Matching a target lattice parameter c within a set of crystals of the WC type

This search asks which of 10 crystals of the WC type reaches a lattice parameter c of 4.4420 Å, within 0.0900 Å. The lattice parameter c is computed for a single candidate at each step, with r2SCAN in VASP 6.6.1. Here are the candidates together with their known mean atomic mass.

```
candidate  mean atomic mass (u)
InN                          64
BeAl                         18
CoAg                         83
LuTe                        151
ZrHf                        135
TiC                          30
CoPd                         83
AgSn                        113
RuMo                         99
LuY                         132
```

Earlier results give us a hint for crystals of the WC type. Those whose mean atomic mass is higher mostly have a lattice parameter c that is larger, so we pick candidates with that in mind.

1. The first candidate is CoPd, with a lattice parameter c of 4.2342 Å.
2. Too low. We move to RuMo, whose mean atomic mass is higher at 99 u, and get 4.4355 Å.

RuMo gives 4.4355 Å, which meets the target of 4.4420 Å. We needed two runs to get there.